Here we search 11 crystals that contain lithium for one whose minimum direct gap comes to 4.86 eV within 0.10 eV. Calculations with r2SCAN in GPAW are run for one candidate at a time. Before these calculations, the structures had been relaxed with another method, LDA. The table below gives the known mean atomic mass of each candidate.

```
candidate  structure  mean atomic mass (u)
LiBSe2          P3m1                    44
Li8SiO6       P6_3cm                    12
Li2TaSbO6         R3                    41
LiLa4CuO8       Cmmm                    54
BaLiTeF       P4/nmm                    73
LiAgF2      I4_1/amd                    38
Li2MnO3         C2/m                    19
Li5AuCl6        C2/m                    37
Li8TiO6       P6_3cm                    13
LiAgCl2     I4_1/amd                    46
Li8GeO6       P6_3cm                    15
```

A useful guide here comes from earlier results for crystals that contain lithium. In these, a higher mean atomic mass is mostly found together with a smaller minimum direct gap, and we chose candidates accordingly. The calculation for LiLa4CuO8, the first candidate, gives 1.26 eV. Since we are below the target, we look for a lower mean atomic mass. For Li8SiO6 it is 12 u, and the result is 5.63 eV. The last two results define a straight line, which meets the target at a mean atomic mass of about 19 u. Of the remaining candidates, Li2MnO3 with 19 u is nearest to this, and it gives 2.89 eV. This is too low, so we next take a crystal with a lower mean atomic mass: Li8TiO6, whose mean atomic mass is 13 u. It gives 4.81 eV. That matches the target of 4.86 eV, and so this crystal is the one sought. The search took four runs in total.